The aim is to find the share of Sb replaced by Ge that brings the lattice parameter a of AlGa3Sb4 (P-43m) to 6.105 Å, within 0.006 Å. This is done by a sequence of calculations with PBE in VASP. The settings open to calculation are restricted to 0, 6.25, 12.5 and 25 %.

A value of 6.219 Å results from the first run, at 0 %. The first run was made at the outermost setting available, and the value it gave lies above the target. Only settings on one side therefore remain, and the next run is made at 12.5 %, which gives 6.161 Å. A straight line drawn through the last two points meets the target at about 24.6 %. The next run is carried out at the nearest available setting, 25 %, with the result 6.107 Å. The deviation from the target of 6.105 Å is within the tolerance, so the search stops here, after three runs in all.

For reference, the runs are summarised below in the sequence in which they were made.

```
share replaced (%)	a (Å)
0	6.219
12.5	6.161
25	6.107
```